This search looked among 11 crystals that contain gallium for one with a minimum direct gap of 1.64 eV, within 0.05 eV, calculating one candidate after another with PBEsol in SIESTA.

The candidates, with their mean nearest-neighbour distance from earlier calculations, were as follows.

```
candidate,structure,mean nearest-neighbour distance (Å)
Ga2CdSiAs4,I-42m,2.428
GaInGeO4,R3m,2.041
TaGaC2,P6_3mc,2.018
Ga4SbAs2P3,Cm,2.428
Y2GaInN4,I-4m2,2.191
GaO,I4/mmm,2.029
Ga4CN2O,I-42m,1.960
Y2AlGa2N5,R-3m,2.207
Y2GaInN4,P-42m,2.098
GaAgHg2S4,Pmn2_1,2.396
Mg2GaIn3O8,R-3m,2.063
```

Previous results for crystals that contain gallium indicated that the minimum direct gap mostly fell as the mean nearest-neighbour distance rose, those with a larger mean nearest-neighbour distance having a smaller minimum direct gap. The search followed this.

The calculation for Ga2CdSiAs4, taken first, gave 0.32 eV. This was too low, so a crystal with a smaller mean nearest-neighbour distance came next: TaGaC2, whose mean nearest-neighbour distance was 2.018 Å. It gave 1.07 eV. Too low, so the search moved to a smaller mean nearest-neighbour distance, choosing Ga4CN2O at 1.960 Å. It gave 1.65 eV. That result was within the tolerance, and the search among the crystals ended with this one.